Among 15 crystals of space group R3, which one has a maximum zone-centre phonon frequency without LO shift of 772.0 cm⁻¹, to within 40.0 cm⁻¹? Candidates are calculated one after the other with PET-OMat-S+D3(BJ) in UPET 0.3.1. Values of the volume per atom from earlier calculations are available for each candidate and are shown in the table below.

| candidate | volume per atom (Å³) |
|---|---|
| BiSbI6 | 41.219 |
| ScAlCl6 | 23.989 |
| Li2ZrWO6 | 10.825 |
| SnPbBr6 | 34.069 |
| Zr3Ge3N8 | 12.673 |
| Hf3Si3N8 | 11.562 |
| Zn2SiGeSe6 | 21.671 |
| TiPbI6 | 38.710 |
| ZrZnI6 | 36.439 |
| Ge3Sn3N8 | 13.239 |
| Li2ZrSO6 | 9.201 |
| Li2TiWO6 | 10.063 |
| AlGa7As6P2 | 20.321 |
| Sr2CaGa3Ge3H3 | 18.155 |
| Si3C3N8 | 8.890 |

Previous calculations on crystals of space group R3 show a tendency for the maximum zone-centre phonon frequency without LO shift to be lower when the volume per atom is larger. This tendency informs the choice of the next candidate.

BiSbI6 is taken as the first candidate. The calculated maximum zone-centre phonon frequency without LO shift is 151.7 cm⁻¹. Since the result falls short of the target, the next candidate should have a smaller volume per atom. ScAlCl6, at 23.989 Å³, is selected and yields 392.7 cm⁻¹. This is too low, so a crystal with a smaller volume per atom is chosen next: Ge3Sn3N8, with a volume per atom of 13.239 Å³. It gives 789.6 cm⁻¹. This is the crystal that was sought, and the search concludes here.